# Selection by mean nearest-neighbour distance from crystals of 5 elements

Target: mean nearest-neighbour distance of 2.5126 Å (tolerance 0.0200 Å). Candidates: 12 crystals of 5 elements. Method: PBE, VASP, one candidate per run. The candidates and their known mean atomic mass:

```
candidate      structure  mean atomic mass (u)
AlGaIn2AsN3           Pm                    55
AlGa2In2SbAs4         Cm                    82
CaCdAg4I2N2       I4/mmm                    87
LuScAlInO6            R3                    46
HfSiGe2N4O2           P1                    44
Y2Al2GaInN6           P1                    42
CsTlPtBr3Cl3         R3m                    98
In2B2SbAs2P         Pmm2                    69
Zn4Hg4Te4SeS3         Pm                   109
ScAlGaInO6            R3                    35
BaCaTiNbO6          P4mm                    41
Ti3Co2NiSi2Ge         Pm                    50
```

Trend used for selection, valid for crystals of 5 elements: a higher mean atomic mass usually goes with a larger mean nearest-neighbour distance, according to earlier results.

1. HfSiGe2N4O2 is calculated first. Result: 1.7675 Å.
2. The result falls short of the target. The next choice, Zn4Hg4Te4SeS3, has a higher mean atomic mass of 109 u and gives 2.5802 Å.
3. Fitting a straight line to the last two points gives a mean atomic mass of about 104 u. CsTlPtBr3Cl3, at 98 u, is the nearest match left. It yields 2.6684 Å.
4. For CsTlPtBr3Cl3, the deviation from the target increased despite the trend in mean atomic mass. The rule of thumb does not hold in every case. Since the value is above the target, CaCdAg4I2N2 is chosen for its lower mean atomic mass (87 u). Result: 2.5157 Å.

The result matches 2.5126 Å, so this crystal is the one sought. The search ends after four runs.